Here 11 point defects in crystals that contain scandium are searched for a defect formation energy of −4.5 eV, within 0.3 eV. MACE-MPA-0 runs in MACE take them one after another. Below, the outward shift of the neighbours of each candidate, taken from earlier calculations.

```
candidate   crystal structure                                               defect  mean outward shift of neighbours (Å)
Sc2MnSe4               spinel                         Se vacancy, cell of 27 atoms                                 0.675
Sc3Ga2InN6                 Cm           Sc vacancy (site 2 of 3), cell of 23 atoms                                 0.128
ScZr2CN2                 P3m1   Zr vacancy (next to 3 C and 3 N), cell of 23 atoms                                 0.099
Sc2AlSi2               P4/mbm                  Si-on-Sc antisite, cell of 30 atoms                                 0.000
YSc2InN4                I-4m2                  Sc-on-In antisite, cell of 32 atoms                                −0.066
Sc3InN4                  Cmmm  N vacancy (next to 2 In and 4 Sc), cell of 31 atoms                                 0.037
YSc5N6                  P-3m1           Sc vacancy (site 2 of 3), cell of 35 atoms                                 0.189
ScAl3In2N6               P3m1           Al vacancy (site 1 of 3), cell of 35 atoms                                 0.322
ScTaMo4                 F-43m                  Mo-on-Sc antisite, cell of 24 atoms                                −0.027
ScTaC2                   R-3m                         Sc vacancy, cell of 27 atoms                                 0.082
Sc3AlGaN5                I4mm                         Ga vacancy, cell of 49 atoms                                 0.231
```

The choice rests on earlier results for point defects in crystals that contain scandium. There, the defect formation energy is mostly higher where the outward shift of the neighbours is larger. First up: the Al vacancy in ScAl3In2N6. Result: 8.6 eV. Above target, so the Sc-on-In antisite in YSc2InN4 is chosen for its smaller outward shift of the neighbours of −0.066 Å. It yields −4.4 eV. Done in two runs: this crystal is the one that was looked for.